The density of crystals of three elements: a search for a given value

Among 9 crystals of three elements, a crystal with a density of 6.2 g/cm³ within 0.2 g/cm³ is sought. The candidates are calculated one after another with PBEsol in Quantum ESPRESSO 7.5. The table below lists the known mean atomic mass of each candidate.

| candidate | structure | mean atomic mass (u) |
|---|---|---|
| TlCuO | Cmme | 95 |
| SnSiO4 | Pmmm | 35 |
| Ca2ZnF6 | Immm | 29 |
| Ru2MoB4 | Immm | 49 |
| SiP2C | P2_1 | 26 |
| Ga3SbN4 | P-43m | 48 |
| Ga3InN4 | P3m1 | 48 |
| Nb4CO3 | Pmmm | 54 |
| In2BP3 | Imm2 | 56 |

For crystals of three elements, it is known from earlier results that the density is mostly higher where the mean atomic mass is higher. This relation served as a guide in the search.

1. The first crystal examined is Ca2ZnF6, and its density is 3.9 g/cm³.
2. To raise the result, a crystal with a higher mean atomic mass is selected: Ru2MoB4 (49 u). Its calculation yields 8.9 g/cm³.
3. A straight-line estimate through the latest two results gives a mean atomic mass of about 38 u. Of the candidates not yet calculated, SnSiO4 lies nearest, at 35 u, and yields 5.8 g/cm³.
4. This result is too low, so a crystal with a higher mean atomic mass is taken next: Ga3SbN4, with a mean atomic mass of 48 u. It gives 6.1 g/cm³.

This crystal is therefore the one that was sought, and the search was concluded after four runs.